**Screening crystals with the Heusler structure by density**

Our aim was to identify, among 12 crystals with the Heusler structure, a crystal with a density of 2.50 g/cm³ to within 0.30 g/cm³. Each candidate's density was calculated in turn with PBEsol in Quantum ESPRESSO 7.5.

We started from the known mean atomic mass of all candidates, given in the table below.

```
candidate,mean atomic mass (u)
Co2NiSi,51.16
VNi2Si,49.10
ScPt2Sn,138.46
YTlAu2,171.81
RuWSi2,85.27
LiIr2Sn,127.52
Li2TiAl,22.18
YCdAu2,148.81
ScNi2Sn,70.26
ScPd2Sn,94.13
AlFeCo2,50.17
CoNi2Sn,73.76
```

Within crystals with the Heusler structure, earlier results show the mean atomic mass and the density rising together for the most part, with a higher mean atomic mass mostly meaning a higher density, and this informed the order of the search.

We began with ScNi2Sn and obtained a density of 7.94 g/cm³.

Since the value lay above the target, the next candidate was Li2TiAl, which has a lower mean atomic mass of 22.18 u, and its calculation returned 2.55 g/cm³.

This is the crystal that was sought, so the search ended here after two runs.